### Selecting a candidate by band gap from sheets that contain germanium

Using Quantum ESPRESSO 7.5 with rev-vdW-DF2, 10 sheets that contain germanium are screened one at a time for a band gap of 1.092 eV, within 0.050 eV.

For each candidate, the mean nearest-neighbour distance is already known from earlier calculations:

| candidate | form | mean nearest-neighbour distance (Å) |
|---|---|---|
| GeBi2Se4 | single layer | 2.8310 |
| HgGeSe2 | turned 180°, Se over a hollow | 2.6247 |
| GeBi2Te4 | parallel, Te over a deeper Te | 3.0415 |
| Ge2Sb2S5 | single layer | 2.6887 |
| TlGeF3 | 2 layers | 2.0684 |
| GeSe | turned 180°, Ge over a hollow | 2.5538 |
| AlGe2SbS5 | single layer | 2.5997 |
| GeS | 4 layers | 2.4484 |
| GeSb2Te4 | 2 layers | 2.9769 |
| GeSnSb4Te8 | single layer | 3.0181 |

Among sheets that contain germanium, a larger mean nearest-neighbour distance has mostly gone with a smaller band gap in earlier results, and the search uses this as a guide. The first candidate is GeS, and its band gap comes out as 1.283 eV. Next, GeSe, picked for its larger mean nearest-neighbour distance of 2.5538 Å because the last value was too high. It returns 1.115 eV. Since this crystal fits, the search stops after two runs.